Among 11 crystals of space group Cm, which one reaches a maximum zone-centre phonon frequency without LO shift of 442.79 cm⁻¹, to within 20.00 cm⁻¹? Candidates are calculated one by one with GFN1-xTB in tblite 0.8.0.

Below, the candidates are listed with their bulk modulus, taken from earlier calculations.

```json
[
  {"candidate": "In7As2P3N2", "bulk modulus (GPa)": 55.87},
  {"candidate": "SiGe", "bulk modulus (GPa)": 77.44},
  {"candidate": "Al2Ga2SbAs3", "bulk modulus (GPa)": 60.29},
  {"candidate": "Ga5SbAs4", "bulk modulus (GPa)": 55.72},
  {"candidate": "B3AsPN", "bulk modulus (GPa)": 206.69},
  {"candidate": "Al6GaAs6N", "bulk modulus (GPa)": 66.17},
  {"candidate": "Al4AsP3", "bulk modulus (GPa)": 69.56},
  {"candidate": "Si5Ge3Sn2", "bulk modulus (GPa)": 77.99},
  {"candidate": "Al3Ga2As2P3", "bulk modulus (GPa)": 66.22},
  {"candidate": "Si4PbC5", "bulk modulus (GPa)": 183.03},
  {"candidate": "Al2GaIn2P5", "bulk modulus (GPa)": 70.96}
]
```

For crystals of space group Cm, earlier results suggest that a higher bulk modulus mostly goes with a higher maximum zone-centre phonon frequency without LO shift, and the choice of candidates follows this.

1. First candidate: B3AsPN, with a maximum zone-centre phonon frequency without LO shift of 918.88 cm⁻¹.
2. Since the value is too high, a lower bulk modulus is needed. Si5Ge3Sn2 has 77.99 GPa and gives 446.81 cm⁻¹.

The search is complete after two runs, since this crystal is the one that was looked for.